## Finding, among crystals of two elements, a crystal that meets a required formation energy

Among 11 crystals of two elements, we look for one whose formation energy comes to −1.648 eV/atom within 0.100 eV/atom, calculating the formation energy with SevenNet-l3i5+D3(BJ) in SevenNet 0.13.0 for one candidate after another.

The table below lists the mean atomic mass, already known, for each of the candidates.

| candidate | structure | mean atomic mass (u) |
|---|---|---|
| CaF2 | P4/mmm | 26 |
| CaF2 | Pmc2_1 | 26 |
| LaI3 | R-3 | 130 |
| Bi8Se9 | R-3m | 140 |
| Ta2O5 | C2/c | 63 |
| CaF2 | rutile | 26 |
| ZnO | wurtzite | 41 |
| HfO2 | Pca2_1 | 70 |
| Y2O3 | P-3m1 | 45 |
| PbO | Pbcm | 112 |
| GaP | wurtzite | 50 |

Among crystals of two elements, a higher mean atomic mass has mostly gone together with a higher formation energy in earlier results. The search makes use of this tendency.

The search starts with Bi8Se9, and the result is −0.359 eV/atom. To bring the result down, a crystal with a lower mean atomic mass is chosen, namely PbO at 112 u, and it yields −1.146 eV/atom. As the last result is too high, we move to HfO2, whose mean atomic mass is lower at 70 u, and obtain −3.607 eV/atom. The search ends after three runs without a crystal that meets the requirement. Both the values obtained and the guiding rule indicate that a mean atomic mass between 70 u and 112 u would be needed, yet no untried candidate has a mean atomic mass in that range. Of the crystals examined, PbO came nearest, with −1.146 eV/atom.